This section determines the share of Ge replaced by C at which SiGe2Sn (Imm2) has a maximum zone-centre vibration frequency of 621 cm⁻¹, within 60 cm⁻¹, using PBE in the unnamed plane-wave code. At present, runs can be set up at 0, 25, 50, 75 and 100 % only.

The first run, at 100 %, gives 1256 cm⁻¹. Because the opening run already used the outermost setting and came out too high, the search could move in one direction only. The next run used 75 %, with the result 940 cm⁻¹. According to a straight line through the last two runs, about 50 % should meet the target. The run at 50 %, the closest setting, gives 784 cm⁻¹. From a linear estimate through the last two runs, the target lies at about 24 %. The closest setting, 25 %, gives 509 cm⁻¹. Although 621 cm⁻¹ lies between the results for 25 % and 50 %, two neighbouring settings, neither is within the tolerance, and the search stops without a match. The nearer is 25 %, giving 509 cm⁻¹. Linear interpolation between them reaches the target at about 35 %.